The biaxial strain in the (100) plane at which ZrHfTi2N4 (Pmmm) reaches a chosen volume per atom

Using SevenNet-l3i5 in SevenNet, we calculate the volume per atom of ZrHfTi2N4 (Pmmm) at several values of the biaxial strain in the (100) plane until it reaches 10.729 Å³, within 0.030 Å³. Here the available settings are -2.4, -1.2, 0, +1.2 and +2.4 %, and results exist for no others.

The first run, at 0 %, gives 10.949 Å³. The result up to now is too high. It is known that stretching a crystal usually gives it more volume, so the setting should be changed in that sense, and we therefore try −2.4 %, obtaining 10.634 Å³. A linear estimate based on the last two runs gives about −1.7 %. The nearest possible setting, −1.2 %, yields 10.791 Å³. Since no further setting lies between −2.4 % and −1.2 %, and neither of their results is within the tolerance of the target, no setting satisfies the condition. The closest is −1.2 %, which gives 10.791 Å³. Linear interpolation between the two results suggests that 10.729 Å³ would be met at about −1.7 %.

Each run mentioned above appears once in the table that follows, in the order it was done.

\begin{tabular}{lr}
\hline
strain (\%) & volume per atom (Å³) \\
\hline
0 & 10.949 \\
-2.4 & 10.634 \\
-1.2 & 10.791 \\
\hline
\end{tabular}